Among 11 crystals that contain scandium, one with an effective electron mass of 0.490 mₑ (tolerance 0.040 mₑ) is sought. The effective electron mass is calculated candidate by candidate using PBEsol in Quantum ESPRESSO. All structures used here had previously been relaxed with PBE. For reference, the table below lists the band gap of every candidate from previous calculations.

| candidate | structure | band gap (eV) |
|---|---|---|
| La5ScO9 | R3 | 3.745 |
| Sc2CdO4 | spinel | 2.647 |
| YScGaN3 | P3m1 | 0.783 |
| ScIn3O6 | R32 | 1.892 |
| Sc2GaInN4 | P3m1 | 1.304 |
| KScTi2O6 | Amm2 | 2.494 |
| BaScAlB2O7 | R3 | 4.500 |
| Sc2AlInN4 | P3m1 | 1.614 |
| Sc2InBN4 | P3m1 | 1.042 |
| YSc3InN5 | R3m | 0.468 |
| YScO3 | P6_3/mmc | 3.233 |

The choice is guided by earlier results for crystals that contain scandium: in these, the effective electron mass is mostly larger where the band gap is larger.

Starting with BaScAlB2O7, the result is 0.571 mₑ.

As the result is too high, the search moves to a smaller band gap, choosing La5ScO9 (3.745 eV). This gives 1.108 mₑ.

The result for La5ScO9 moved away from the target, against the rule of thumb, so the band gap is not all that counts. As the result is too high, the search moves to a smaller band gap, choosing Sc2CdO4 (2.647 eV). This gives 0.346 mₑ.

As the result is too low, the search moves to a larger band gap, choosing YScO3 (3.233 eV). This gives 0.512 mₑ.

This is the crystal that matches 0.490 mₑ, so the search finishes here.